## Searching crystals that contain zinc for a target minimum direct gap

For 12 crystals that contain zinc, the question is which one has a minimum direct gap of 3.19 eV, give or take 0.10 eV. The minimum direct gap of each candidate is calculated in turn with LDA in SIESTA. All structures were first relaxed with PBEsol, and these relaxed structures were used here. Known values of mean atomic mass for all candidates are listed here.

```
candidate    structure  mean atomic mass (u)
MgZn2Se2S       Cmc2_1                  57.5
Mg6Zn2Te7Se       Imm2                  78.0
Zn3Pb3SeS5        P3m1                  88.1
Zn3HgTe4        P6_3mc                 113.4
MgZnGa4O8        F-43m                  35.5
ZnSiO3            Ibam                  28.3
ZnGeP2           I-42d                  50.0
ZnGeN2          Pna2_1                  41.5
Zn6TeSe4S         P3m1                  72.3
Zn2Pb3Se2S3        R3m                 100.6
Mg2Zn4Te3S3       P3m1                  65.8
Zn2As2O7          C2/m                  35.7
```

Guided by earlier results for crystals that contain zinc, the search assumes that a higher mean atomic mass mostly means a smaller minimum direct gap.

For Mg6Zn2Te7Se, the first candidate, the result is 0.42 eV.

With the result too low, ZnSiO3 follows, having a lower mean atomic mass of 28.3 u. It gives 3.63 eV.

A straight line through the last two results puts the target at a mean atomic mass of about 35.1 u. Of the remaining candidates, MgZnGa4O8 comes nearest (35.5 u), and it gives 3.00 eV.

Search result: no match. Based on the results so far and the rule that guided the search, the wanted crystal should have a mean atomic mass between 28.3 u and 35.5 u, but none of the untried candidates falls in that range. The closest value came from MgZnGa4O8, at 3.00 eV.